A target net spin moment per atom for CoRh (C2/m): search over the thickness of a film with (001) faces

The task is set for CoRh (C2/m). At which thickness of a film with (001) faces does its net spin moment per atom come to 1.223 μB, within 0.009 μB? Calculations with PBEsol in VASP are used to answer this. The runs are limited to 3.9, 7.9, 11.8 and 15.8 Å.

First, 11.8 Å is tried. It gives 1.167 μB. This is too low. From one run, the direction is not known. So a second run is made at 15.8 Å. It gives 1.140 μB.

The last change moved away from the target. So 3.9 Å is tried instead. The result is 1.318 μB. The target is bracketed by 3.9 Å and 11.8 Å. A setting in between, 7.9 Å, is taken. It gives 1.225 μB. The tolerance is met, so no further runs are needed.